**Searching crystals that contain lanthanum for a chosen volume per atom**

Out of 9 crystals that contain lanthanum, which one comes to a volume per atom of 22.06 Å³, within 1.00 Å³? We check the candidates one after another with PBE in VASP. The table below gives the mean atomic mass, which is known for all candidates:

```
candidate,structure,mean atomic mass (u)
LaPSe4,P-6m2,81.0
La2SbAs3,P6/mmm,104.1
CsLa5,P6/mmm,137.9
La2Y2O,I4mm,94.3
La3RuN4,P4mm,71.7
LaB6,R-3m,29.1
La3Fe,Im-3m,118.1
La2TiF,P4/mmm,86.2
La2Os,CdI2 type,156.0
```

Earlier results for crystals that contain lanthanum offer a useful guide: those with a higher mean atomic mass mostly have a larger volume per atom as well.

First up is La2Os, and its volume per atom is 34.07 Å³. The result is above the target, so we turn to a crystal with a lower mean atomic mass, namely La3Fe (118.1 u), which gives 30.52 Å³. The value lies above the target. A crystal with a lower mean atomic mass should help, so La2TiF (86.2 u) is next, giving 23.62 Å³. On a straight line through the last two results, the target falls at a mean atomic mass of about 79.0 u. So we try LaPSe4, the closest one left at 81.0 u, and get 22.64 Å³. That matches the target of 22.06 Å³, so this crystal is the one the search was after.